### Tuning the volume per atom of Si (diamond) by biaxial strain in the (001) plane

Using LAMMPS and spline MEAM, a series of runs was performed on Si (diamond) to locate the biaxial strain in the (001) plane at which its volume per atom equals 20.357 Å³ within 0.030 Å³. Results can be obtained at -1, 0, +1 and +2 %, but not at intermediate or further settings.

Starting at 0 %, the calculation returns 20.026 Å³. So far the value is too low. It is known that stretching a crystal usually gives it more volume. The search therefore continues with +1 %, and the result is 20.204 Å³. A straight line through the last two runs reaches the target at about +1.9 %. The nearest available setting, +2 %, gives 20.372 Å³. As this lies within the tolerance around the target value, 20.357 Å³, the search stops here after three runs.

All of the runs discussed so far are collected in the table below, in chronological order.

```
strain (%)  volume per atom (Å³)
0                         20.026
1                         20.204
2                         20.372
```